# The volume per atom of crystals of space group C2/m and the search for a target value

Among 13 crystals of space group C2/m, the aim was to find one with a volume per atom of 11.139 Å³, within 0.500 Å³. Each candidate was calculated separately with SevenNet-0+D3(BJ) in SevenNet 0.13.0. Before the search began, the mean atomic mass of each candidate was known. It is given below.

```
candidate,mean atomic mass (u)
MgSiO3,20
HfTi2SiO8,36
YCu3Bi2O6,66
Hf2SnS6,74
Ca2SnPbO6,50
Sr2TaGaO6,52
NaFeO2,28
ScInO3,42
HfSiGe2O8,40
Bi4Se3S3,117
HfNbO4,56
ScAlCu2O4,33
MgCdH4O4,20
```

The choice was guided by earlier results for crystals of space group C2/m, in which a higher mean atomic mass was mostly found together with a larger volume per atom. The first candidate was Hf2SnS6, with a calculated volume per atom of 21.723 Å³. This was too high, so a crystal with a lower mean atomic mass was chosen next: MgSiO3, whose mean atomic mass was 20 u. It gave 10.022 Å³. From a straight line through the last two results, the target corresponded to a mean atomic mass of about 25 u. Among the candidates left, NaFeO2 was nearest at 28 u. Its result was 10.725 Å³. This was the crystal that was being looked for, so the search ended.